Among 15 crystals that contain nickel, which one reaches a volume per atom of 17.12 Å³, within 0.40 Å³? Calculations with MACE-MPA-0 in MACE go through them one at a time.

The table below gives the known mean atomic mass of each candidate.

```
candidate               mean atomic mass (u)
Fe7CoNi5Pd (P4mm)                       60.7
MnFe2Co3Ni2 (Pmmm)                      57.6
In3Ni3Sb2 (Pmm2)                        95.5
FeNi2Pt (Imma)                          92.1
Mn2FeNi4Pd (P-4m2)                      63.4
MgInNi2 (Heusler)                       64.1
MnNi3 (Pmmm)                            57.8
NiPd2Sn4 (Cm)                          106.6
CoNi (Pmmn)                             58.8
Al5Ni2 (R-3m)                           36.0
MnCo2Ni2CuPt2 (P4/mmm)                  93.0
NiPdBi2 (P-3m1)                        145.8
FeNiSn2 (P6/mmm)                        88.0
Zr3NiSi4 (Pm)                           55.6
NiPt2 (fluorite)                       149.6
```

Earlier results for crystals that contain nickel show that those with a higher mean atomic mass mostly have a larger volume per atom, which helps guide the choice. We start with NiPdBi2. Its volume per atom comes out at 21.43 Å³. The result is above the target. Moving to a lower mean atomic mass, we try NiPd2Sn4 (106.6 u), which gives 20.31 Å³. That is too high, so a crystal with a lower mean atomic mass is next: MgInNi2, whose mean atomic mass is 64.1 u. It gives 14.84 Å³. Joining the last two results with a straight line suggests a mean atomic mass near 81.8 u. Among those left, FeNiSn2 is nearest with 88.0 u. It comes out at 17.66 Å³. Result: no crystal found. The expected mean atomic mass is somewhere between 64.1 u and 88.0 u, going by the data so far and the rule used to pick candidates. No untried candidate lies in that interval. For reference, the closest value came from FeNiSn2: 17.66 Å³.